BN (P6_3/mmc): setting the minimum direct gap by biaxial strain in the (0001) plane

Our goal here: a minimum direct gap of 3.65 eV for BN (P6_3/mmc), within 0.01 eV, by choosing the right biaxial strain in the (0001) plane. All runs are done with optB88-vdW in CP2K 2026.2. The available settings are -0.5, 0, +0.5 and +1 %. Nothing in between can be computed.

The first run, at 0 %, gives 3.68 eV. Since the value is too high and one run gives no direction, we try +0.5 % next, which gives 3.64 eV. That is close enough to 3.65 eV, and the search ends after two runs.